**Which biaxial strain in the (10-10) plane gives Al10WMo (P312) the required strain normal to the plane**

SevenNet-l3i5 calculations in SevenNet 0.13.0 locate the biaxial strain in the (10-10) plane that gives Al10WMo (P312) a strain normal to the plane of −1.21 %, within 0.30 %. We can run calculations only at -2, -1, +1 and +2 %.

Starting at +2 %, the result is −2.41 %. The current result is too low, and a crystal that is stretched in a plane usually gets thinner across it. The search therefore tries −1 % next and obtains 1.29 %. From the last two runs, a linear estimate gives about +1.0 %. The closest setting is +1 %, and it gives −1.23 %. This lies within the tolerance around the target of −1.21 %, so the search stops after three runs.